I sought, among 16 crystals that contain bismuth, a crystal with an effective electron mass of 0.70 mₑ within 0.03 mₑ. The effective electron mass was computed with r2SCAN in VASP, one candidate at a time.

The table below gives the band gap for each candidate, as obtained in earlier calculations.

| candidate | structure | band gap (eV) |
|---|---|---|
| Cs2AgBiBr6 | Fm-3m | 1.652 |
| Li2TaBiO6 | R3 | 2.047 |
| NaHf2BiO6 | R3 | 3.670 |
| KHf2BiO6 | Amm2 | 4.076 |
| Bi4SeS3I4 | Pm | 2.029 |
| NaHf2BiO6 | P4mm | 3.313 |
| AlBiO3 | P-3m1 | 1.905 |
| TiCoBi | half-Heusler | 0.999 |
| LuSc2BiO6 | P4/mmm | 2.004 |
| ScAl2BiO6 | P-3m1 | 2.379 |
| Bi2Se2ICl | Pmn2_1 | 1.793 |
| Tl3BiCl6 | Fm-3m | 1.847 |
| La2AlBiO6 | C2/m | 2.756 |
| Bi5Sb3S12 | Pm | 1.494 |
| Ba4BiPSe | I4mm | 0.671 |
| NaPb2BiO6 | P4mm | 0.627 |

For crystals that contain bismuth, previous results indicate that the effective electron mass is mostly larger when the band gap is larger. This tells me which candidate to take next.

1. The first candidate is Ba4BiPSe, with an effective electron mass of 0.16 mₑ.
2. The result is below the target. Moving to a larger band gap, I took Tl3BiCl6, at 1.847 eV, which gives 0.69 mₑ.

The search is over: this is the crystal that meets the target of 0.70 mₑ.